**Maximum atomic spin moment of Co4Ni2Ru (Cm) and the biaxial strain in the (010) plane required for a given value**

At what biaxial strain in the (010) plane does the maximum atomic spin moment of Co4Ni2Ru (Cm) reach 1.405 μB, within 0.007 μB? Calculations with LDA in SIESTA 5.4.2 are used to answer this. Structural relaxation had been carried out earlier with PBEsol. Runs can be performed only at -1.6, -0.8, 0, +0.8 and +1.6 %.

Starting at +1.6 %, one obtains 1.475 μB. At the extreme setting used first, the value was too high. This leaves only the settings on one side to be tried. The run at +0.8 % gives 1.440 μB.

From the last two runs, a linear estimate puts the target at about 0.00 %. At 0 %, the nearest setting to this, the result is 1.403 μB. The result meets the target within the tolerance, and the search stops here, after three runs.